The question here is at which strain along [010] under uniaxial stress the transverse strain of CsGaS2 (C2/c) reaches 0.27 %, within 0.03 %, and we answer it with PBE calculations in GPAW. Because runs can only be done at -1, -0.5, +0.5 and +1 %, the question has to be settled at one of these settings.

The first run, at +0.5 %, gives -0.13 %. Our current value is too low. Physics points the way here: a crystal that is stretched in one direction usually shrinks across it. Following that, we moved to -0.5 % and obtained 0.13 %. Drawing a straight line through the last two results puts the target near -1.04 %, so we run at -1 %, the closest setting available, and get 0.27 %. This lies within the tolerance of the target, so the search ends here, after three runs.